### Finding a target electron affinity among films with (100) faces

Among 12 films with (100) faces, I searched for the one whose electron affinity is 2.427 eV, with a tolerance of 0.100 eV. I calculated the electron affinity for each candidate in turn using PBEsol in Quantum ESPRESSO.

The table below lists the band gap of each candidate, taken from earlier calculations.

```
candidate        crystal structure                     film  band gap (eV)
Sc3Al2N5(100)                 C2/m                   13.2 Å           0.91
LiCuBr2(100)                Pmn2_1                    4.0 Å           2.56
AlIn4SbP4(100)                 I-4                    9.3 Å           0.88
LaClO(100)                  P4/nmm                    6.1 Å           3.89
Sc2GeTe4(100)                I-4m2                    5.8 Å           0.65
In2BAs3(100)                  Imm2                    3.9 Å           1.15
AlB2PN2(100)                  Imm2                    5.3 Å           0.26
Ga5As2P3(100)                   C2                   17.5 Å           0.95
ZrO2(100)                        –    7 Å, O at the surface           3.42
Sr2SeO3(100)                     –  10 Å, Se at the surface           1.36
BaCaZr2O6(100)                Imm2                   11.7 Å           3.84
Ga5SbAs2P2(100)              I-4m2                    4.0 Å           0.75
```

I chose the next candidate based on earlier results for films with (100) faces, where a larger band gap usually comes with a smaller electron affinity. I started with LiCuBr2(100), which gave 2.809 eV. Since the result was above the target, I moved to a larger band gap and tried ZrO2(100) (3.42 eV), which gave 2.473 eV. So the answer is ZrO2(100), with 2.473 eV. This took two runs.